### Crystals of three elements with a prescribed maximum zone-centre phonon frequency without LO shift

The question is which of 10 crystals of three elements has a maximum zone-centre phonon frequency without LO shift of 123.38 cm⁻¹, within 10.00 cm⁻¹. The maximum zone-centre phonon frequency without LO shift is calculated with PET-OMAD-S in UPET 0.3.1, one candidate at a time.

The following table gives, for each candidate, the bulk modulus obtained in earlier calculations.

| candidate | bulk modulus (GPa) |
|---|---|
| Nb2SiC (P4/mmm) | 206.7 |
| ZnHgS2 (P3m1) | 64.9 |
| Al3SbAs2 (Cm) | 60.2 |
| TiMo3N4 (P-6m2) | 317.0 |
| In6AsP5 (Cm) | 63.0 |
| Al6Cu3Ir (P3m1) | 116.7 |
| ZnPb2Te3 (P-3m1) | 45.0 |
| Al2CdTe4 (P-42m) | 31.6 |
| LiB2C4 (Amm2) | 112.0 |
| NbW3Si8 (P2/m) | 200.7 |

Among crystals of three elements, a higher bulk modulus has mostly come with a higher maximum zone-centre phonon frequency without LO shift in earlier results, which guides the selection.

The search starts with Al6Cu3Ir, which gives 376.38 cm⁻¹. Since the result lies above the target, the next candidate should have a lower bulk modulus. The choice is ZnPb2Te3 (45.0 GPa), giving 125.97 cm⁻¹. The result for ZnPb2Te3, 125.97 cm⁻¹, lies within the tolerance, and the search ends after two runs.